**Picking a candidate from crystals that contain nitrogen by minimum direct gap**

Which of these 14 crystals that contain nitrogen has a minimum direct gap of 1.0 eV, to within 0.2 eV? We find out by calculating candidates one after another with G0W0@PBE in VASP 6.6.1. Structural relaxation was done separately and earlier, with PBE.

For reference, the known values of mean atomic mass are:

| candidate | structure | mean atomic mass (u) |
|---|---|---|
| InBN2 | P-4m2 | 38.41 |
| ScBN2 | P3m1 | 20.95 |
| Al3GaIn2N6 | P3m1 | 38.70 |
| AlBN2 | R3m | 16.45 |
| B3PN2 | Imm2 | 15.24 |
| YAl2InN4 | P3m1 | 39.21 |
| AlIn2N3 | I-4m2 | 49.77 |
| Al2GaBN4 | Pm | 23.82 |
| CaCN2 | R-3m | 20.03 |
| ScAl2In3N6 | P31m | 43.95 |
| YGaN2 | R-3m | 46.66 |
| ScN | zinc blende | 29.48 |
| AlGaBN3 | P3m1 | 24.92 |
| Ca3SbN | Pm-3m | 51.20 |

Within crystals that contain nitrogen, the minimum direct gap is mostly smaller when the mean atomic mass is higher, based on earlier results. We lean on that here.

Our first run is on B3PN2, which gives 1.8 eV. Above target, so on to ScBN2, where the mean atomic mass is higher (20.95 u). It gives 3.1 eV. The result for ScBN2 moved away from the target, against the rule of thumb, so mean atomic mass is clearly not the whole story. We carry on. Since the value is too high, we try InBN2, which has a higher mean atomic mass of 38.41 u. Result: 1.4 eV. A straight line through the last two results puts the target at a mean atomic mass of about 42.52 u. Of the crystals left, ScAl2In3N6 comes nearest, at 43.95 u, and it gives 1.9 eV. ScAl2In3N6 moved us further from the target, contrary to the rule of thumb. So mean atomic mass alone does not decide it, and we continue. Since the value is too high, we try Ca3SbN, which has a higher mean atomic mass of 51.20 u. Result: 1.1 eV. So this is the one, and the search ends here.